The strain along [001] under uniaxial stress at which the uniaxial stress of BaZrO3 (cubic perovskite) equals -2.77 GPa within 0.60 GPa is sought. Calculations are carried out with MACE-MPA-0 in MACE. Calculations can be performed only at -2.4, -1.2, +1.2 and +2.4 %.

The search is started at +1.2 %, where 2.81 GPa is found. The value obtained so far is too high. Since more stretching needs more tensile stress, the next run is made with -1.2 %, which gives -3.16 GPa. The target is thereby met within the tolerance, so no further runs are made.